Our goal is a minimum direct gap of 6.1 eV, within 0.2 eV, among 15 crystals of space group R-3c. We run HSEsol in VASP 6.6.1 on one candidate at a time. Structure relaxation was done beforehand, using PBEsol.

For every candidate, the mean atomic mass is known beforehand and listed here.

| candidate | mean atomic mass (u) |
|---|---|
| Al2S3 | 30 |
| In2S3 | 65 |
| ZrPb4O6 | 92 |
| Bi2O3 | 93 |
| Cr2O3 | 30 |
| GaBO3 | 26 |
| Ba4ZrO6 | 67 |
| Ga2S3 | 47 |
| AlBO3 | 17 |
| InBO3 | 35 |
| Sc2O3 | 28 |
| LaInO3 | 60 |
| Al2O3 | 20 |
| LuBO3 | 47 |
| In2O3 | 56 |

Among crystals of space group R-3c, a higher mean atomic mass mostly goes with a smaller minimum direct gap, according to earlier results. That helps us decide which candidate to try. For Al2S3, the first crystal we try, the result is 3.7 eV. To bring the result up, we choose AlBO3, whose mean atomic mass of 17 u is lower. Its result is 7.9 eV. To bring the result down, we choose Sc2O3, whose mean atomic mass of 28 u is higher. Its result is 6.2 eV. Its value is close enough to 6.1 eV, which makes it the crystal we wanted. The search took three runs.